### Locating a desired density of states near the Fermi level among films that contain titanium

Among 13 films that contain titanium, we searched for one with a density of states near the Fermi level of 1.085 states/eV per atom, within 0.030 states/eV per atom, calculating the density of states near the Fermi level with LDA in VASP for one candidate at a time.

Earlier calculations had provided the mean nearest-neighbour distance for every candidate, as summarised in the following table.

```
candidate,crystal structure,film,mean nearest-neighbour distance (Å)
ZrTiSi4(010),Amm2,7.1 Å,2.477
TiS(11-20),WC type,11.2 Å,2.405
Ti3Pb(0001),P6_3/mmc,7.0 Å,2.816
TiTaNbMo3(010),Cmm2,6.8 Å,2.675
TiMoN2(10-10),P-3m1,9.8 Å,2.066
HfTi2(110),C2/m,5.7 Å,2.667
TiWO4(100),I-4m2,3.9 Å,1.848
HfTiSi2(010),P2_1/m,7.3 Å,2.468
TiSi2(100),Fddd,4.7 Å,2.436
Ti2AlSi3(010),–,"8 Å, Al at the surface",2.487
TiAl3(100),I4/mmm,3.8 Å,2.660
Ti2CN(11-20),R-3m,8.9 Å,2.034
TiMoSi2(010),P2_1/m,5.9 Å,2.423
```

Earlier results for films that contain titanium showed that those with a larger mean nearest-neighbour distance mostly had a higher density of states near the Fermi level. This trend guided the choice of candidates. For TiTaNbMo3(010), calculated first, the density of states near the Fermi level came out as 1.188 states/eV per atom. The value lay above the target, and the search moved to a smaller mean nearest-neighbour distance. The candidate TiAl3(100), with a mean nearest-neighbour distance of 2.660 Å, gave 1.090 states/eV per atom. This crystal was accordingly the one sought, and no further candidates were examined after two runs.